The question for this part of the work was at what pressure the density of Rb2O (antifluorite) comes to 4.05 g/cm³, within 0.01 g/cm³. We answered it with optB88-vdW calculations in CP2K 2026.2. Our runs are restricted to 0, 0.5, 1, 1.5 and 2 GPa, which means any answer must come from among these points.

A first run at 0 GPa yielded 3.98 g/cm³. The value obtained so far was too low, and since pressure raises the density, the search moved to 1 GPa, which gave 4.12 g/cm³.

A linear estimate from the latest two points places the target at roughly 0.50 GPa, and the run at the nearest setting, 0.5 GPa, returned 4.05 g/cm³. That is close enough to the target of 4.05 g/cm³, and no further runs were needed.

The runs discussed in this report are summarised below, arranged in the order in which they were performed.

```
pressure (GPa)  density (g/cm³)
0                          3.98
1                          4.12
0.5                        4.05
```